Worked example: which of the crystals of space group P-3m1 has the wanted band gap

We are given 12 crystals of space group P-3m1. We look for one whose band gap equals 3.656 eV to within 0.200 eV. Each candidate is calculated separately with HSEsol in the unnamed code. The crystal structures were relaxed beforehand with PBE. The following table lists the mean atomic mass of each candidate, which is known beforehand.

```json
[
  {"candidate": "Li2BrCl", "mean atomic mass (u)": 32.3},
  {"candidate": "MgZn2O3", "mean atomic mass (u)": 33.8},
  {"candidate": "Zr2HfO6", "mean atomic mass (u)": 50.8},
  {"candidate": "Sr2MgNb2PbO9", "mean atomic mass (u)": 49.1},
  {"candidate": "Hg2PbSe2S", "mean atomic mass (u)": 133.1},
  {"candidate": "HfSnO4", "mean atomic mass (u)": 60.2},
  {"candidate": "ScInCu2O4", "mean atomic mass (u)": 43.9},
  {"candidate": "CdPb2Te2Se", "mean atomic mass (u)": 143.5},
  {"candidate": "Rb2LiAu3", "mean atomic mass (u)": 128.1},
  {"candidate": "Mg2SnSe3", "mean atomic mass (u)": 67.4},
  {"candidate": "Cd2PbSe2S", "mean atomic mass (u)": 103.7},
  {"candidate": "ScGaCu2O4", "mean atomic mass (u)": 38.2}
]
```

Earlier results give us a guide for crystals of space group P-3m1. In them, the mean atomic mass and the band gap mostly move in opposite directions. So a higher mean atomic mass points to a smaller band gap. The first candidate is CdPb2Te2Se. Its band gap comes out as 0.586 eV. The last result lies below the target. We pick HfSnO4, since its mean atomic mass of 60.2 u is lower. Its result is 3.713 eV. The result agrees with the target 3.656 eV within the tolerance. The search ends with this crystal after two runs.